# Looking for the right effective electron mass among crystals that contain lanthanum

Which of these 10 crystals that contain lanthanum has an effective electron mass of 0.99 mₑ, within 0.02 mₑ? We find out by calculating effective electron mass for one candidate after another with r2SCAN+rVV10 in VASP 6.6.1. For the structures, we started from ones relaxed with PBEsol. Earlier calculations give us the minimum direct gap for each candidate, listed here:

```
candidate              minimum direct gap (eV)
LaAlO3 (Imma)                             4.36
LaLuMgO4 (I4mm)                           3.46
LaScAl2O6 (Imm2)                          4.23
Li2La2Ti3O10 (I4/mmm)                     2.64
LaYSc2O6 (P-3m1)                          3.71
LaLuMgSe4 (I4mm)                          1.96
LaScO3 (P3m1)                             4.22
LaLu2AlO6 (I4/m)                          2.95
LaYO3 (P3m1)                              4.85
SrLaInO4 (I4mm)                           4.10
```

In crystals that contain lanthanum, the trend from earlier results is that the effective electron mass is mostly larger where the minimum direct gap is larger. We'll let that guide the choice.

First up is LaYSc2O6: 0.93 mₑ.

Too low. Next is SrLaInO4, whose minimum direct gap is larger at 4.10 eV, and it gives 0.69 mₑ.

So SrLaInO4 took us further from the target, even though minimum direct gap said otherwise. Minimum direct gap is only a rough guide, and the search continues. Since the result is below the target, we pick LaAlO3 with its larger minimum direct gap of 4.36 eV. That gives 0.63 mₑ.

So LaAlO3 took us further from the target, even though minimum direct gap said otherwise. Minimum direct gap is only a rough guide, and the search continues. Since the result is below the target, we pick LaYO3 with its larger minimum direct gap of 4.85 eV. That gives 0.98 mₑ.

This one meets the target of 0.99 mₑ within the tolerance, which makes it the crystal we were after.